Goal: find the biaxial strain in its plane that brings the minimum direct gap of WS2 (single layer) to 2.11 eV, give or take 0.05 eV. Method: GLLB-SC, code: GPAW 26.7.0. The crystal structures were relaxed beforehand with PBEsol, not with the method used for these values. Runs are possible only at 0, +1.2, +2.4 and +4.8 %.

At 0 % the result is 2.61 eV.

With the first run at an end of the range and its value too high, there is just one side left to search. Next in line is +1.2 %, giving 2.39 eV.

Drawing a straight line through the last two points puts the target near +2.7 %. So we go to +2.4 %, which gives 2.12 eV.

The result lies within the tolerance, and we stop the search at this point.